I look for an effective electron mass of 0.630 mₑ, within 0.030 mₑ, among 13 crystals that contain tin. The calculations are done with rev-vdW-DF2 in Quantum ESPRESSO 7.5, one crystal at a time.

Here is the band gap of each candidate, as found in earlier calculations.

| candidate | band gap (eV) |
|---|---|
| SrSnI2Br2 (R3m) | 1.993 |
| NbSn2BiO6 (R3) | 1.997 |
| CdSnCl4 (C2/m) | 2.804 |
| BaSnO2 (P4/nmm) | 1.688 |
| CaSnCl4 (P4/nmm) | 2.812 |
| Zn2Ge3Sn3O8 (P4mm) | 0.978 |
| Ge3SnO6 (R3) | 2.964 |
| HfSn2SeS5 (P3m1) | 0.585 |
| HfSn4Se10 (P-3m1) | 0.359 |
| SnPbO2 (Pma2) | 1.546 |
| ZnSn3O4 (C2/m) | 0.662 |
| SrSnO2 (P4mm) | 1.115 |
| GeSnCl4 (C2/m) | 2.317 |

Within crystals that contain tin, earlier results point to a trend: the band gap and the effective electron mass mostly increase together. I choose the next candidate with this in mind. To begin, I calculate HfSn2SeS5 and obtain an effective electron mass of 0.470 mₑ. Since the value lies below the target, I choose a crystal with a larger band gap. This is SrSnO2 (1.115 eV), which gives 0.391 mₑ. With SrSnO2 the value went the wrong way, contrary to the rule of thumb. Clearly the band gap does not decide everything, and the search continues. Since the value lies below the target, I choose a crystal with a larger band gap. This is SrSnI2Br2 (1.993 eV), which gives 0.407 mₑ. That is too low, so I turn to a crystal with a larger band gap: CdSnCl4, at 2.804 eV. It gives 0.646 mₑ. That meets the target 0.630 mₑ within the tolerance, so the search ends with this crystal.